Which of 11 crystals of space group P4/mmm that contain nitrogen has a shear modulus of 135 GPa? A deviation of up to 5 GPa is accepted. The shear modulus is computed with PBE in SIESTA 5.4.2, for one crystal after another.

The following table lists the formation energy of each candidate. These values come from earlier calculations.

| candidate | formation energy (eV/atom) |
|---|---|
| ZrHfN2 | −1.936 |
| Cr2FeRuN | −0.147 |
| La2PN | −1.284 |
| ScGaN2 | −1.077 |
| Li5GaTeN2 | −0.538 |
| Sc2CN | −1.183 |
| ScInN2 | −0.924 |
| ScAlN2 | −1.609 |
| Hf2CN | −1.532 |
| HfTiN2 | −1.934 |
| YAlN2 | −1.252 |

Among crystals of space group P4/mmm that contain nitrogen, a higher formation energy mostly goes with a lower shear modulus. The search uses this to choose the next candidate.

The first calculation is for ZrHfN2. The shear modulus is 151 GPa. Since the value is too high, the next crystal needs a higher formation energy. ScAlN2 has a formation energy of −1.609 eV/atom. Its calculated value is 170 GPa. The result for ScAlN2 does not follow the rule of thumb. It lies further from the target. Other factors besides the formation energy matter. Since the value is too high, the next crystal needs a higher formation energy. YAlN2 has a formation energy of −1.252 eV/atom. Its calculated value is 133 GPa. The target of 135 GPa is met by this crystal. The search stops after three runs.